We want to find the biaxial strain in the (010) plane at which the Fermi velocity of Zn2NiCu (Pmmm) reaches 6.70 ×10⁵ m/s, within 0.01 ×10⁵ m/s. To answer this, we run calculations with PBE in VASP. For this question, the available settings are -2.4, -1.2, 0, +1.2 and +2.4 %, and we cannot compute any values in between.

We begin with a run at 0 %, which gives 6.61 ×10⁵ m/s. The value lies below the target. Since a single run does not tell us the direction, we try +1.2 % next and obtain 6.70 ×10⁵ m/s. This meets the target of 6.70 ×10⁵ m/s within the tolerance, and the search finishes after two runs.